### Hunting for a particular minimum direct gap among crystals of space group R-3m

The task is to find, among 10 crystals of space group R-3m, one with a minimum direct gap of 2.57 eV, give or take 0.20 eV. Candidates are calculated one by one with r2SCAN in GPAW 26.7.0. The formation energy of every candidate is known from earlier calculations and is listed here.

| candidate | formation energy (eV/atom) |
|---|---|
| In4Br7 | -1.01 |
| NaNbN2 | -0.99 |
| AgHF2 | -1.39 |
| Rb2LiLuCl6 | -2.40 |
| Mg2SbBr | -0.84 |
| MgZnSe2 | -0.98 |
| Cs2ClF | -2.53 |
| CuBiBr4 | -0.54 |
| TaAgN2 | -0.61 |
| Pb2TeSe | -0.58 |

Previous results for crystals of space group R-3m suggest a useful rule: where the formation energy is higher, the minimum direct gap is mostly smaller. The search makes use of this. The search opens with Cs2ClF, and the result is 5.63 eV. That is too high, so the next candidate should have a higher formation energy: In4Br7, with -1.01 eV/atom. It gives 2.70 eV. With that result, the search has found its crystal, after two runs.